## Locating, among crystals of three elements, a crystal of given mean nearest-neighbour distance

Which of 11 crystals of three elements reaches a mean nearest-neighbour distance of 2.6947 Å, within 0.0200 Å? To answer this, I computed the mean nearest-neighbour distance of one candidate at a time with rSCAN in GPAW.

The table below gives the known mean atomic mass of every candidate.

| candidate | structure | mean atomic mass (u) |
|---|---|---|
| Si4GeC3 | P-43m | 27.63 |
| Zn2SeS | P-4m2 | 60.45 |
| YTlTe2 | I4/mcm | 137.12 |
| TaWMo2 | Heusler | 139.17 |
| MgCdS2 | P3m1 | 50.21 |
| Al4AsP3 | Amm2 | 34.47 |
| InCuSe2 | P-4m2 | 84.08 |
| Li2AlRh | F-43m | 35.94 |
| Rb2TeBr6 | Fm-3m | 86.44 |
| Al2WMo | C2/m | 83.44 |
| HfNiGe | half-Heusler | 103.27 |

Among crystals of three elements, a higher mean atomic mass has in earlier calculations mostly gone together with a larger mean nearest-neighbour distance, and I relied on this to choose the next candidate.

The first candidate was TaWMo2, for which I obtained a mean nearest-neighbour distance of 2.7580 Å. The result lies above the target, which calls for a lower mean atomic mass. I took YTlTe2, at 137.12 u, and its calculation gave 3.1547 Å. The calculation for YTlTe2 departs from the rule of thumb, moving away from the target. Other factors besides the mean atomic mass evidently play a role. I proceeded with the search. With the result too high, I selected Al2WMo, which has a lower mean atomic mass of 83.44 u. It yielded 2.6884 Å. This matches the target of 2.6947 Å within the tolerance, so the search ended here after three runs.